Here we search for one setting. What pressure brings the maximum zone-centre phonon frequency without LO shift of CaO (rock salt) to 314.6 cm⁻¹? We accept any result within 4.0 cm⁻¹. The runs use VASP 6.6.1 with LDA. Runs are possible at 0, 4, 8, 12 and 16 GPa, and at no other setting.

We begin with a run at 12 GPa. It returns 348.8 cm⁻¹. That is too high. One run does not tell us which way to go. So we make a second run, at 4 GPa. It gives 312.5 cm⁻¹. This is close enough to the target of 314.6 cm⁻¹. We stop here.